Using PBEsol in GPAW 26.7.0, I searched for the strain along [001] under uniaxial stress at which the calculated volume per atom of InAuSn (Amm2) equals 23.807 Å³ to within 0.010 Å³. Calculations can be carried out only at the following settings: -2, -1, 0, +1 and +2 %.

The initial calculation at -1 % resulted in 23.848 Å³. The value obtained so far was too high. Since stretching a crystal usually gives it more volume, I chose -2 % as the next setting, which gave 23.811 Å³. The result agrees with the target within the tolerance, and the search was complete after two runs.